# Search for the biaxial strain in the (0001) plane that gives BaSr2Ti3O9 (P-3m1) a target in-plane stress

The question is at which biaxial strain in the (0001) plane the in-plane stress of BaSr2Ti3O9 (P-3m1) reaches 6.588 GPa, within 0.700 GPa. Calculations with PBE in VASP 6.6.1 answer it. The set of accessible settings is limited to -2, -1, +1 and +2 %.

The first setting is +1 %. It yields 3.451 GPa.

Status: the value is too low. Known relation: more stretching needs more tensile stress. Next setting: +2 %. Result: 6.665 GPa.

The target of 6.588 GPa is met within the tolerance. The search stops here.